This entry records a search for the strain along [100] under uniaxial stress that brings the density of FeCo4 (C2/m) to 9.035 g/cm³, with a tolerance of 0.007 g/cm³. Each run uses PBEsol in VASP 6.6.1. Calculations are available only at 0, +1, +2 and +3 %.

Starting at 0 %, the result is 9.171 g/cm³. At this stage the result is too high. It is known that stretching a crystal usually lowers its density, so the search moved to +2 %, which gave 9.080 g/cm³. The last two runs, joined by a straight line, reach the target at approximately +3.0 %. The next run is therefore at +3 %, which gives 9.035 g/cm³. As this is within the tolerance around the target, the search ends.

Each calculation mentioned above appears in the following table, ordered as it was run.

<table>
<tr><th>strain (%)</th><th>density (g/cm³)</th></tr>
<tr><td>0</td><td>9.171</td></tr>
<tr><td>2</td><td>9.080</td></tr>
<tr><td>3</td><td>9.035</td></tr>
</table>